# Biaxial strain in the (0001) plane needed for a given density of Cu (hcp)

This search looks for the biaxial strain in the (0001) plane at which Cu (hcp) has a density of 8.879 g/cm³, within 0.020 g/cm³. Each run uses SevenNet-0 in SevenNet 0.13.0. Runs are available only at -1.6, -0.8, 0, +0.8 and +1.6 %.

The search starts at 0 %. The result is 8.942 g/cm³. The last result was too high. The next setting was chosen on the side indicated by a known effect. That effect is that stretching a crystal usually lowers its density. With +1.6 %, the value is 8.793 g/cm³.

A straight line through the last two results meets the target near +0.68 %. The run at +0.8 % gives 8.868 g/cm³. The search finished after three runs. The last result is within the tolerance.